At what biaxial strain in the (001) plane does Cu3Ag (Cu3Au type) reach a strain normal to the plane of 1.277 %, within 0.300 %? Calculations with PET-OMat-S in UPET can answer that, as follows. Only the following settings can be run: -2, -1, +1 and +2 %.

At +2 % the result is −3.010 %.

So far the result is too low, and because a crystal that is stretched in a plane usually gets thinner across it, the search moves to −1 %. That run gives 1.447 %.

This result is close enough to 1.277 %, and the search ends after two runs.

Interpolated between the calculated points, the setting for exactly 1.277 % is roughly −0.89 %.